**Biaxial strain in the (001) plane and the density of TiC (rock salt)**

Search log for TiC (rock salt): which biaxial strain in the (001) plane gives a density of 5.025 g/cm³, with a tolerance of 0.010 g/cm³? Each point is a PBEsol calculation in VASP. Available settings for the runs: -1.2, 0, +1.2 and +2.4 %, and no others.

First run at +1.2 %: 4.929 g/cm³. Result too low at this point. It is known that stretching a crystal usually lowers its density. Following that, -1.2 % was tried and gave 5.116 g/cm³.

A straight line through the last two runs reaches the target near 0.0 %. The nearest available setting is 0 %, which gives 5.021 g/cm³. Close enough to 5.025 g/cm³. Done after three runs.